Selecting among crystals of four elements by their effective hole mass

The aim is to find, among 12 crystals of four elements, a crystal whose effective hole mass is 0.474 mₑ to within 0.020 mₑ. Candidates were calculated one after another using r2SCAN+D3(BJ) in VASP.

Values of the band gap from earlier calculations are available for all candidates and are shown in the table.

| candidate | structure | band gap (eV) |
|---|---|---|
| In4Te2SeS | Cm | 0.57 |
| MgCd2SnO4 | Amm2 | 0.85 |
| AlB3P2N2 | P2_1/m | 1.26 |
| K2Hg3Si2S8 | C2 | 1.83 |
| Bi2As4Te8Se | Cm | 0.50 |
| In4TeSe2S | Cm | 0.84 |
| Sc4Bi2Te8Se | Cm | 0.85 |
| K2ZnH2Br2 | P4/mmm | 1.24 |
| Al2Ga4Se3S3 | Cm | 1.74 |
| TiSnSeS3 | P3m1 | 0.33 |
| Ag2Bi2SO3 | Imm2 | 0.49 |
| Mg4ZnHgAs4 | P3m1 | 0.42 |

Earlier results for crystals of four elements show that those with a larger band gap mostly have a larger effective hole mass. This tendency guides the choice of the next candidate. Starting with K2ZnH2Br2, the result is 0.723 mₑ. To lower the result, a candidate with a smaller band gap is needed. In4Te2SeS, at 0.57 eV, gives 0.207 mₑ. As the result falls short of the target, the search moves to a larger band gap. The next candidate, Sc4Bi2Te8Se (0.85 eV), yields 0.460 mₑ. This crystal meets the target within the tolerance and is the one sought.